Screening crystals of three elements by minimum direct gap

Which of 12 crystals of three elements has a minimum direct gap of 3.9 eV, within 0.1 eV? We calculate the minimum direct gap with LDA in Quantum ESPRESSO, one candidate at a time. A prior relaxation with PBE+D3(BJ) supplies the structures used here. The table gives the known mean atomic mass of each candidate.

```
candidate        mean atomic mass (u)
Au2WS4 (P-42m)                    101
W2SeS3 (P-3m1)                     90
MoSeS (Cm)                         69
MgSnO3 (P4mm)                      38
AlB7N8 (Cmm2)                      13
Al2SeS (R3m)                       41
In2SeS (R3m)                       85
HfNCl (R-3m)                       76
Zr2SeS3 (P3m1)                     60
AlB5N6 (Amm2)                      14
ZrHf2S6 (P-3m1)                    71
Mo4TeSe7 (Pm)                      89
```

Earlier results on crystals of three elements guide the selection. Where the mean atomic mass is higher, the minimum direct gap is mostly smaller. The first calculation treats AlB5N6 and yields 2.9 eV. That is too low, so the next candidate has a lower mean atomic mass: AlB7N8, at 13 u. It gives 3.9 eV. This crystal is the one the search looks for, and the search ends after two runs.